There are 12 crystals that contain chlorine to choose from. We want one with a band gap of 2.65 eV, give or take 0.20 eV. We calculate one candidate at a time with vdW-DF-cx in SIESTA.

We already have the volume per atom for each candidate from earlier calculations. Here they are.

```
candidate  structure  volume per atom (Å³)
CdPbAsCl        P3m1                 26.84
Cd4P6ICl          C2                 22.56
CsRb3Cl4       Im-3m                 29.99
TaSbCl          P3m1                 21.93
Rb2SnCl6       Fm-3m                 28.65
CaTiCl2O2       Pmm2                 18.52
Rb2TiCl6       Fm-3m                 26.77
K2PtCl4       P4/mmm                 27.37
SnCl2       fluorite                 26.77
CsRbCl2       P4/mmm                 31.01
KInBrCl         P4mm                 28.73
SnCl4           P2/c                 26.92
```

For crystals that contain chlorine, earlier results show that the volume per atom and the band gap mostly rise together. So a larger volume per atom points to a larger band gap. I chose candidates with this in mind. We start with K2PtCl4. The result is 1.67 eV. Since the result is too low, we look for a larger volume per atom. CsRb3Cl4 has 29.99 Å³. Its result is 5.37 eV. From the last two results, a straight line suggests a volume per atom near 28.06 Å³. We take Rb2SnCl6, whose volume per atom is 28.65 Å³. The result is 2.03 eV. Fitting a straight line to the last two results, we expect the target at a volume per atom of about 28.90 Å³. The best match left is KInBrCl, with 28.73 Å³. This gives 2.60 eV. This is within the tolerance of the target. So this is the crystal we were looking for.